Task: find the pressure at which the lattice parameter a of CsCuCl3 (P6_3/mmc) reaches 7.26 Å, within 0.02 Å. Calculations use CHGNet 0.3.0 in the chgnet package. The available settings are limited to 0, 0.5, 1, 1.5 and 2 GPa, and no runs are possible in between.

The first run, at 0 GPa, gives 7.36 Å. Status: the value is too high. It is known that pressure usually shortens the lattice parameters. Setting 1 GPa lies on the side this indicates, and its result is 7.16 Å. Fitting a straight line to the last two results puts the target near 0.50 GPa. A run at 0.5 GPa, the nearest available setting, yields 7.26 Å. This is within tolerance of the target, and the search ends.

The runs described above are listed below in the order in which they were carried out.

```
pressure (GPa)  a (Å)
0                7.36
1                7.16
0.5              7.26
```